Using r2SCAN in GPAW, we calculate the band gap of 11 crystals of space group P1 one at a time until one lies within 0.1 eV of 0.9 eV. All structures had been relaxed beforehand with PBEsol. The mean atomic mass of every candidate is already known and is listed below.

```json
[
  {"candidate": "Ga4InAs2P3", "mean atomic mass (u)": 63.65},
  {"candidate": "Al3Ga5Te2Se2S4", "mean atomic mass (u)": 60.68},
  {"candidate": "Al2Ga4PN5", "mean atomic mass (u)": 36.16},
  {"candidate": "YScTa2O8", "mean atomic mass (u)": 51.98},
  {"candidate": "Zn6As2PBr3", "mean atomic mass (u)": 67.73},
  {"candidate": "Si2As3PO14", "mean atomic mass (u)": 26.79},
  {"candidate": "SiSn3Se4S4", "mean atomic mass (u)": 69.03},
  {"candidate": "SiSeS", "mean atomic mass (u)": 46.37},
  {"candidate": "Sc2TaNbO8", "mean atomic mass (u)": 40.98},
  {"candidate": "NaLiLa2Ti4O12", "mean atomic mass (u)": 34.56},
  {"candidate": "GeSnSeS3", "mean atomic mass (u)": 61.08}
]
```

For crystals of space group P1, earlier results link a higher mean atomic mass to a smaller band gap in most cases. The choice of candidates follows this rule.

Starting with Sc2TaNbO8, we get 3.2 eV. We need a lower value and therefore a higher mean atomic mass. The next candidate, Zn6As2PBr3 (67.73 u), yields 0.7 eV. The last two results, joined by a straight line, point to a mean atomic mass near 65.59 u. Running Ga4InAs2P3, whose mean atomic mass of 63.65 u is the nearest among those left, gives 1.6 eV. The earlier results narrow the wanted mean atomic mass to the range from 63.65 u to 67.73 u. None of the candidates not yet computed lies inside it, so the search stops here. The result closest to 0.9 eV was that of Zn6As2PBr3, 0.7 eV.